**Which of the crystals that contain lead has the wanted maximum zone-centre phonon frequency without LO shift**

The task is to find, among 13 crystals that contain lead, one whose maximum zone-centre phonon frequency without LO shift is 447.0 cm⁻¹ within 20.0 cm⁻¹. The maximum zone-centre phonon frequency without LO shift comes from PBE calculations in the unnamed plane-wave code, run for one candidate at a time. The table lists the volume per atom for each candidate, as obtained in earlier calculations.

| candidate | structure | volume per atom (Å³) |
|---|---|---|
| PbF2 | Pnma | 16.968 |
| SiPbC2 | P3m1 | 14.348 |
| Sc3PbB | Pm-3m | 20.548 |
| SiGe4Pb3 | P-43m | 30.154 |
| Pb5Se3S2 | C2/m | 28.846 |
| Cd4Pb2TeS5 | P3m1 | 30.361 |
| SiPb3 | R3m | 37.258 |
| TiRuPb2O6 | P4/mmm | 12.505 |
| SrHf2PbO6 | Amm2 | 14.538 |
| CaSn2PbO6 | P4/mmm | 13.707 |
| Zn3PbTe2SeS | Cm | 28.242 |
| BaSrPb2O6 | Cmmm | 15.917 |
| Sr2SnPbO6 | P4/mmm | 14.789 |

The choice follows a trend seen in earlier results for crystals that contain lead: those with a larger volume per atom mostly have a lower maximum zone-centre phonon frequency without LO shift. For SrHf2PbO6, the first candidate, the result is 737.6 cm⁻¹. That is too high, so the next pick has a larger volume per atom: Zn3PbTe2SeS, with 28.242 Å³. It gives 278.0 cm⁻¹. Drawing a straight line through the last two results gives a volume per atom of roughly 23.203 Å³. The closest remaining match is Sc3PbB at 20.548 Å³, with a result of 459.1 cm⁻¹. Sc3PbB meets the target of 447.0 cm⁻¹ with 459.1 cm⁻¹, after three runs.